We look for the strain along [001] under uniaxial stress at which MnNi2Pt (Pmmm) has a Fermi velocity of 2.376 ×10⁵ m/s. A deviation of up to 0.007 ×10⁵ m/s is accepted. Each run is a PBE calculation with VASP. Runs can be done at -1, -0.5, 0, +0.5 and +1 % and nowhere else. Any answer has to come from one of these settings.

We start at 0 %. The result is 2.324 ×10⁵ m/s. The value is below the target. To find the direction, a second run is made at -0.5 %. The result is 2.360 ×10⁵ m/s. We moved in the right direction but fell short. So we go on to -1 %. The result is 2.397 ×10⁵ m/s. The target of 2.376 ×10⁵ m/s lies between the results for -1 % and -0.5 %. These two settings are neighbours. Neither result falls within the tolerance. The nearest is -0.5 %, at 2.360 ×10⁵ m/s. A linear estimate puts the matching setting at about -0.72 %.